**Locating a crystal with a specified elastic constant C12 among crystals of space group I-4m2**

Among 9 crystals of space group I-4m2, we look for one whose elastic constant C12 lies within 3.0 GPa of 30.3 GPa. The calculations use SevenNet 0.13.0 at the SevenNet-l3i5 level, one candidate at a time.

The mean nearest-neighbour distance of each candidate is known from earlier calculations and is listed below.

```
candidate	mean nearest-neighbour distance (Å)
Ga4InAs5	2.52
ZrSi2SnO8	1.73
WMoC	2.10
HfGeO4	1.95
HfSi2SnO8	1.72
AlGa4SbAs4	2.51
TiSi2SnO8	1.71
NbAlO4	1.95
In3As2P	2.64
```

The choice of candidate is guided by earlier results for crystals of space group I-4m2: in these, the mean nearest-neighbour distance and elastic constant C12 mostly move in opposite directions, so a larger mean nearest-neighbour distance points to a lower elastic constant C12. We begin with In3As2P, which gives 25.9 GPa. Since the value is too low, Ga4InAs5 is tried next because of its smaller mean nearest-neighbour distance of 2.52 Å. Its result is 30.6 GPa. This is the crystal the search was looking for, so it ends here.